At which share of Sb replaced by As does the volume per atom of Al4Sb3P (P-43m) come to 27.645 Å³, within 0.200 Å³? We answer this with PET-OMat-S calculations in UPET. Runs are available at 0, 33.3, 66.7 and 100 % and at no other setting.

A first calculation at 66.7 % gives 24.395 Å³. The value lies below the target. With only one run, the direction is unclear, so a second run at 100 % follows and gives 22.844 Å³. The wrong direction, then. A run on the other side, at 33.3 %, returns 25.967 Å³. Still short of the target, we push on in the same direction to 0 %, which gives 27.609 Å³. With this the search reaches 27.645 Å³ within the tolerance and stops.